### Biaxial strain in the (0001) plane as a control on the volume per atom of Ti2O3 (R-3c)

We want the volume per atom of Ti2O3 (R-3c) at 10.754 Å³, within 0.010 Å³. Calculations with PET-OMat-S in UPET tell us which biaxial strain in the (0001) plane achieves this. Runs are available at 0, +1, +2 and +3 % and at no other setting, so the answer must be one of these.

Our first setting is 0 %. It gives 10.586 Å³.

The last value is too low, and stretching a crystal usually gives it more volume. So we step to +2 %, where the calculation returns 10.752 Å³.

The result matches 10.754 Å³ within the tolerance, which ends the search.